Determination of the pressure at which BaPbNCl (Pmm2) attains a specified change in volume per atom

For BaPbNCl (Pmm2), the pressure is to be found at which the change in volume per atom equals −9.3 % within 0.4 %. Runs are made with vdW-DF3-opt1 in Quantum ESPRESSO 7.5. No settings other than 1.5, 3, 4.5 and 6 GPa are available for runs.

The initial run is carried out at 3 GPa and gives −6.7 %.

This is too high. Since one run does not show which direction to take, a second run is made at 1.5 GPa, giving −3.7 %.

From a straight line through the two latest points, the target is expected at about 4.3 GPa. A run at 4.5 GPa, the nearest possible setting, gives −9.3 %.

Agreement with the target within the tolerance is reached, and the search is closed, three runs having been made.